### Finding the biaxial strain in the (0001) plane that gives Al5As4P (R3m) a target in-plane stress

The aim is to find the biaxial strain in the (0001) plane that brings the in-plane stress of Al5As4P (R3m) to -1.467 GPa, with a tolerance of 0.100 GPa. Runs were done with GFN1-xTB in tblite 0.8.0. Only a fixed set of settings can be used for the runs, namely -1, -0.5, +0.5 and +1 %.

A first calculation was made at +0.5 %, giving 0.660 GPa. The value so far is too high. Since more stretching needs more tensile stress, the next run uses -0.5 %, which gives -0.697 GPa. From a straight line through the two most recent results, the target should be met near -1.07 %. The run was made at -1 %, the nearest possible setting, giving -1.421 GPa. That lies within the tolerance, and no further runs were needed.